# Identification of a crystal of prescribed mean nearest-neighbour distance among crystals that contain palladium

Which of 12 crystals that contain palladium has a mean nearest-neighbour distance of 2.73 Å, within 0.04 Å? The mean nearest-neighbour distance is calculated with r2SCAN in the unnamed plane-wave code, one candidate at a time.

The following table gives the mean atomic mass, already known, for every candidate.

| candidate | structure | mean atomic mass (u) |
|---|---|---|
| PdSn | NiAs type | 112.6 |
| LaPdSn | half-Heusler | 121.3 |
| NiPd2Ir5Si8 | Cm | 91.1 |
| PdRu3Si3Ge | Pm | 70.8 |
| PdPtSi2 | Pmc2_1 | 89.4 |
| Sr2ZnPd2 | C2/c | 90.7 |
| Cu3Pd | I4/mmm | 74.3 |
| TaPd | R-3m | 143.7 |
| Co3Pd2PtO6 | C2/m | 56.7 |
| CaPdBN | P4/nmm | 42.8 |
| InCuPd2 | I4/mmm | 97.8 |
| InAu4Pd7 | P-43m | 137.3 |

Earlier results for crystals that contain palladium show that a higher mean atomic mass mostly goes with a larger mean nearest-neighbour distance. This is used to guide the choice of candidates. A first calculation is made for Cu3Pd, giving 2.59 Å. Since the result is too low, a higher mean atomic mass is required. The candidate PdPtSi2 (89.4 u) gives 2.43 Å. Contrary to the rule of thumb, the result for PdPtSi2 moved away from the target. The mean atomic mass is therefore not a sufficient guide, and the search is continued. As the value lies below the target, PdSn is selected, having a higher mean atomic mass of 112.6 u. It gives 2.74 Å. This crystal is accordingly taken as the one that was looked for, and no further crystals are examined.